### Which of the crystals that contain gallium has the mean nearest-neighbour distance I need

Goal: find which of 14 crystals that contain gallium comes to a mean nearest-neighbour distance of 1.96 Å, within 0.03 Å. I ran PET-OMat-S in UPET, one candidate after another. I had the mean atomic mass for every candidate beforehand. Here it is:

| candidate | structure | mean atomic mass (u) |
|---|---|---|
| AlGa2In2As5 | R3m | 77 |
| Ga6InSb7 | R3m | 99 |
| ZnGa2As2 | Cmmm | 71 |
| AlGa3P4 | I-42m | 45 |
| AlGa2PN2 | I-4m2 | 38 |
| Al4Ga3As7 | R3m | 60 |
| BaLiGaP2 | I-4m2 | 55 |
| Y2Sc5GaN8 | P4/mmm | 37 |
| NdGa | Cmcm | 107 |
| Ga6AsN5 | Cm | 47 |
| ScAl2GaN4 | P3m1 | 28 |
| Ga3AsP2 | Cm | 58 |
| LiGa2Pd | Heusler | 63 |
| Ga2SeS | Pmn2_1 | 63 |

For crystals that contain gallium, earlier results point to a pattern: a higher mean atomic mass usually comes with a larger mean nearest-neighbour distance. That is what I went by here.

For NdGa, the first one I calculated, the mean nearest-neighbour distance is 2.90 Å.

Above the target, so I went to a lower mean atomic mass. Y2Sc5GaN8 (37 u) gives 2.24 Å.

That is too high, so next is a crystal with a lower mean atomic mass: ScAl2GaN4, with 28 u. It gives 1.95 Å.

This is the crystal I was looking for, so the search ends here.